### The thickness of a film with (0001) faces at which ZnSnO3 (R-3) reaches a target mean nearest-neighbour distance

Which thickness of a film with (0001) faces yields a mean nearest-neighbour distance of 1.988 Å (within 0.002 Å) for ZnSnO3 (R-3)? We answer with rigid-ion Morse calculations in LAMMPS 22 Jul 2025. Runs are possible at 4.7, 9.4, 14 and 18.7 Å, and at no other setting.

We begin with 18.7 Å. The result is 2.001 Å. We start at the end of the available settings, and the value comes out too high. The remaining settings all lie on one side, so we take 9.4 Å next and find 1.989 Å. We accept this result, since it falls within the tolerance around the target 1.988 Å. The search ends after two runs.